Runs with SCAN in VASP 6.6.1 are used to find the biaxial strain in the (001) plane that brings the Fermi velocity of FePt (P4/mmm) to 5.2 ×10⁵ m/s, within 0.1 ×10⁵ m/s. Calculations are available only at 0, +0.5, +1 and +1.5 %.

The search starts at 0 %, which gives 5.7 ×10⁵ m/s. At the first setting, which lies at one end of those available, the value is too high. It follows that the next candidate is +0.5 %. This run gives 5.6 ×10⁵ m/s. Right direction, not far enough: the next run, at +1 %, gives 5.4 ×10⁵ m/s. By a straight line through the last two points the target lies at about +1.50 %. The run at +1.5 %, nearest to it, gives 5.2 ×10⁵ m/s. That lies close enough to the target of 5.2 ×10⁵ m/s, and the search stops here.